Picking one of the crystals that contain phosphorus by its band gap

Which crystal should we pick? The candidates are 16 crystals that contain phosphorus. The goal is a band gap of 0.61 eV, within 0.08 eV. We compute the band gap of each candidate separately, with AM05 in VASP 6.6.1. Keep in mind where the structures come from. They were relaxed earlier with r2SCAN.

To guide the choice, we use the mean atomic mass. It is known for all candidates, as listed below.

| candidate | structure | mean atomic mass (u) |
|---|---|---|
| TaVSi2AsP | P4mm | 65.7 |
| Sc2PCl | Fmmm | 39.1 |
| AlGaIn2AsP3 | Cm | 61.8 |
| LiPTeO6 | Imma | 29.1 |
| Na4Mg4Sb3P | Cm | 48.8 |
| GaIn4Bi2P3 | Imm2 | 104.0 |
| AlB3PN3 | Cm | 16.6 |
| HgP4 | P2_1/c | 64.9 |
| GaInAsP | Pmc2_1 | 72.6 |
| Al2Ga4P3N3 | C222 | 39.0 |
| GaIn4Sb2P3 | Imm2 | 86.5 |
| Li3PO4 | Pnma | 14.5 |
| Y2MgP2Br2 | R3m | 60.6 |
| In5SbAs3P | R3m | 95.2 |
| In5SbAsP3 | R3m | 86.4 |
| AlInBP3 | Cm | 40.9 |

Among crystals that contain phosphorus, a higher mean atomic mass mostly goes with a smaller band gap. This guides our choice. Our first calculation is for GaInAsP. It gives 0.49 eV. To bring the value up, the next candidate has a lower mean atomic mass: TaVSi2AsP (65.7 u). The result is 0.00 eV. Against expectation, TaVSi2AsP moved us away from the target. The mean atomic mass does not settle everything. We continue the search. With the result below the target, the search moved to Y2MgP2Br2, whose mean atomic mass is lower at 60.6 u, and obtained 1.20 eV. Above the target, so the next candidate should have a higher mean atomic mass. HgP4, at 64.9 u, gives 0.63 eV. So this is the crystal that matches the target of 0.61 eV. The search ends.